Among 17 crystals of space group Pm-3m, one with a volume per atom of 13.7 Å³, within 1.0 Å³, is sought. Each candidate gets a separate MACE-MPA-0 calculation in MACE 0.3.16. The mean atomic mass is already known for every candidate:

\begin{tabular}{lr}
\hline
candidate & mean atomic mass (u) \\
\hline
Ba4Te3Se & 126.4 \\
Ca3MgO4 & 26.1 \\
Sc3PbB & 70.6 \\
Ti3TaC4 & 46.6 \\
Ni3HgC & 77.7 \\
Ba4Se3S & 102.3 \\
Li12BiSb3 & 41.1 \\
Y3GaO & 70.5 \\
Fe13Sn3 & 67.6 \\
La3AlN & 91.5 \\
Sc3BBi & 70.9 \\
Li8Se3O & 25.7 \\
Li8Te3O & 37.9 \\
Ag3IO & 93.3 \\
Y3SbC & 80.1 \\
Li8SeS3 & 19.2 \\
Hf3TiN4 & 79.9 \\
\hline
\end{tabular}

Earlier results for crystals of space group Pm-3m show that a higher mean atomic mass mostly goes with a larger volume per atom. This guides the choice.

The first candidate is Ti3TaC4, with a volume per atom of 10.4 Å³. A higher mean atomic mass should raise the result, so Fe13Sn3 (67.6 u) follows and gives 13.3 Å³. This crystal fits the target, and no further candidates are needed.